Problem: at which share of Al replaced by Pb does the lattice parameter a of AlSb (zinc blende) reach 6.322 Å, within 0.010 Å? I answer this with PET-OMat-S calculations in UPET. For the calculations, I am limited to 0, 6.25, 12.5 and 25 %.

The first run, at 25 %, gives 6.426 Å. Starting from the extreme setting gave a value that is too high, so I move inward to 6.25 %. The result is 6.273 Å. A straight line through the last two runs reaches the target at about 12.3 %. The nearest available setting is 12.5 %, which gives 6.320 Å. The result lies within the tolerance, and I end the search.